The mean nearest-neighbour distance of Sr3Ti2O7 (I4/mmm) is to be brought to 2.1191 Å, within 0.0005 Å, by choosing the strain along [110] under uniaxial stress. Calculations use PET-OMat-S in UPET 0.3.1. Only the settings -2.4, -1.6, -0.8 and 0 % are available for calculation.

The first run, at 0 %, gives 2.1287 Å.

The last result was too high. The relevant physical fact is that stretching a crystal usually moves its atoms apart. Accordingly, -1.6 % was chosen next. This run gave 2.1222 Å.

A linear estimate from the last two runs places the target near -2.36 %. The run at -2.4 %, the nearest available setting, gives 2.1191 Å.

This result matches the target of 2.1191 Å within the tolerance. The search ends here, after three runs.